**On the biaxial strain in the (001) plane required for a prescribed volume per atom of FeN (zinc blende)**

The aim is to identify the biaxial strain in the (001) plane for which FeN (zinc blende) exhibits a volume per atom of 9.51 Å³ within 0.01 Å³. The calculations employ PBE as implemented in VASP. The set of settings at which runs were possible comprises 0, +0.5, +1 and +1.5 % and no others.

The first run, at 0 %, gives 9.48 Å³. The current value is too low. As stretching a crystal usually gives it more volume, the appropriate next setting is +0.5 %, for which the calculation returned 9.51 Å³. This value lies within the tolerance, and the search therefore ends after two runs.